### Matching a required minimum direct gap among crystals that contain magnesium

Which of 13 crystals that contain magnesium has a minimum direct gap of 3.858 eV, within 0.100 eV? The minimum direct gap is calculated with PBEsol in GPAW 26.7.0 for one candidate at a time. From earlier calculations, the volumes per atom of the candidates are as follows.

```
candidate,structure,volume per atom (Å³)
Mg2GeSnO6,Cm,11.9
MgHfTa2O8,P2,11.6
Mg4TeSeS2,Cmmm,20.3
Mg2Zn3Te5,Imm2,29.9
Mg3B2O6,Pnnm,9.3
MgZnW2O8,P2,10.9
Mg2ZnO3,P-3m1,9.5
MgZnSi2N4,Pc,10.5
Mg2PbSe2S,Cmc2_1,28.0
Mg4HgTe5,I-4,33.5
Mg6TeSeS4,P3m1,24.7
MgAl2Se2S2,I4_1md,20.3
MgZnSe2,R-3m,19.3
```

Since earlier results for crystals that contain magnesium mostly pair a larger volume per atom with a smaller minimum direct gap, the candidates are chosen accordingly. MgZnSe2 is taken first, with a result of 0.633 eV. To raise the value, a crystal with a smaller volume per atom is needed. Mg3B2O6, with 9.3 Å³, gives 5.643 eV. A linear estimate from the last two results places the target near a volume per atom of 12.9 Å³. The closest remaining candidate is Mg2GeSnO6, at 11.9 Å³, which yields 0.601 eV. The last two results, joined by a straight line, point to a volume per atom of about 10.2 Å³. The next candidate is MgZnSi2N4, whose volume per atom of 10.5 Å³ comes closest, and it gives 4.009 eV. The value exceeds the target, so the search moves to a larger volume per atom, taking MgHfTa2O8 (11.6 Å³). Its result is 3.896 eV. It is thus the crystal that was looked for.